Question: at which biaxial strain in the (001) plane does the volume per atom of Zr3TiPt4Si4 (Pm) reach 15.515 Å³, within 0.030 Å³? Calculations with PBEsol in the unnamed plane-wave code are used to find out. The available settings are -1, 0, +1 and +2 %, and no others can be run.

Starting at 0 %, the calculation gives 15.699 Å³. Current value too high. As stretching a crystal usually gives it more volume, −1 % is the setting to try now. It gives 15.498 Å³. This meets the target of 15.515 Å³. Search ends. Interpolation between the runs puts exactly 15.515 Å³ at about −0.92 %.